Calculations with rigid-ion Morse in LAMMPS were run for SiGe2SnO8 (Immm) to find the strain along [001] under uniaxial stress giving a volume per atom of 9.903 Å³, within 0.010 Å³. Runs could be carried out only at 0, +1.5, +3 and +4.5 %.

The search began with a run at 0 % and a result of 9.809 Å³. The next setting followed from physics: stretching a crystal usually gives it more volume. As the value was too low, we ran +3 %, which gave 10.001 Å³. A straight line through the last two runs reached the target at about +1.5 %. The nearest available setting was +1.5 %, which gave 9.903 Å³. This was within the tolerance, and the search ended there.